For Pd2GeSn (Pmn2_1), the strain along [100] under uniaxial stress is varied until the volume per atom comes to 18.139 Å³ within 0.006 Å³. Method: PET-OMat-S, program: UPET 0.3.1. No settings other than -3, -2, -1 and 0 % can be run.

Starting at 0 %, a value of 18.215 Å³ is found. Because stretching a crystal usually gives it more volume, and the value obtained so far is too high, the search was moved to -2 %. This run gave 18.151 Å³.

The last step went the right way but not far enough, so -3 % is tried next. It gives 18.122 Å³. The results for the neighbouring settings -3 % and -2 % enclose the target of 18.139 Å³, but neither lies within the tolerance, so no suitable setting was found. The nearer of the two is -2 %, which gave 18.151 Å³. Interpolating linearly, the target is reached at about -2.4 %.